Selecting among films with (0001) faces by surface energy

The task is to find which of 10 films with (0001) faces has a surface energy of 1.506 J/m², within 0.030 J/m². The surface energy is computed with MACE-MPA-0+D3(BJ) in MACE 0.3.16, one candidate at a time.

For each candidate we already have the mean nearest-neighbour distance from previous calculations, as listed here:

| candidate | crystal structure | film | mean nearest-neighbour distance (Å) |
|---|---|---|---|
| Si3N4(0001) | P6_3/m | 5.8 Å | 1.6674 |
| La2O3(0001) | P-3m1 | 6.0 Å | 2.4190 |
| AlGaO3(0001) | R-3 | 8.9 Å | 1.8615 |
| GeS2(0001) | P3_221 | 9.2 Å | 2.1691 |
| Mg2Pt3O8(0001) | R-3m | 4.8 Å | 1.9536 |
| GaInO3(0001) | R-3 | 9.4 Å | 1.9955 |
| YbMg2Sb2(0001) | P-3m1 | 14.8 Å | 2.8624 |
| NaMo3Se3(0001) | P6_3/m | 6.7 Å | 2.6407 |
| Y2O3(0001) | P-3m1 | 11.6 Å | 2.2834 |
| Sn3N4(0001) | P6_3/m | 8.6 Å | 2.0276 |

In earlier results for films with (0001) faces, candidates with a larger mean nearest-neighbour distance mostly showed a lower surface energy. That trend guides the selection here.

1. First up is YbMg2Sb2(0001), with a calculated surface energy of 0.816 J/m².
2. Since the value is too low, the next choice is La2O3(0001), whose mean nearest-neighbour distance of 2.4190 Å is smaller. It yields 0.938 J/m².
3. The result falls short, so we pick Sn3N4(0001), with a smaller mean nearest-neighbour distance of 2.0276 Å. Its result is 1.519 J/m².

This crystal meets the target of 1.506 J/m² within the tolerance, so it is the one we were looking for, found after three runs.